# Maximum zone-centre phonon frequency without LO shift among crystals that contain strontium

The target is a maximum zone-centre phonon frequency without LO shift of 814 cm⁻¹, within 30 cm⁻¹. The candidates are 16 crystals that contain strontium. They are calculated one after the other with r2SCAN in the unnamed code.

For each candidate, the mean nearest-neighbour distance is known from earlier calculations. The table shows these values.

| candidate | mean nearest-neighbour distance (Å) |
|---|---|
| Sr4AlGa3Si4H4 (P3m1) | 2.101 |
| SrZrAl2O6 (R32) | 1.957 |
| Sr6ZrO8 (Fm-3m) | 2.352 |
| SrCuGe3 (I4mm) | 2.637 |
| SrCaO2 (R-3m) | 2.466 |
| Sr2SnBiP2 (P4mm) | 2.690 |
| Sr2ScBiO6 (R-3) | 2.176 |
| SrCd2As2 (P-3m1) | 2.820 |
| SrBiAsO6 (P312) | 1.957 |
| Sr2NbInO6 (Fm-3m) | 2.170 |
| Sr6TiO8 (Fm-3m) | 2.286 |
| SrMg2O3 (Immm) | 2.122 |
| SrCeO3 (P3m1) | 2.293 |
| Sr2LaNbO6 (Fm-3m) | 2.227 |
| SrCdSn2P4 (I-4) | 2.579 |
| Sr2ZrNbO6 (P4/mmm) | 2.201 |

Earlier results for crystals that contain strontium show that a larger mean nearest-neighbour distance mostly goes with a lower maximum zone-centre phonon frequency without LO shift. This guides the choice among these candidates. First comes Sr6ZrO8. The calculated maximum zone-centre phonon frequency without LO shift is 572 cm⁻¹. The value falls short. A smaller mean nearest-neighbour distance should help, so SrMg2O3 (2.122 Å) is next. It gives 564 cm⁻¹. With SrMg2O3, the value went the wrong way. The mean nearest-neighbour distance alone does not decide the outcome. We go on. Since the result is too low, the next choice is SrZrAl2O6, with a smaller mean nearest-neighbour distance of 1.957 Å. The calculation gives 797 cm⁻¹. This crystal meets the target. No further candidates are needed.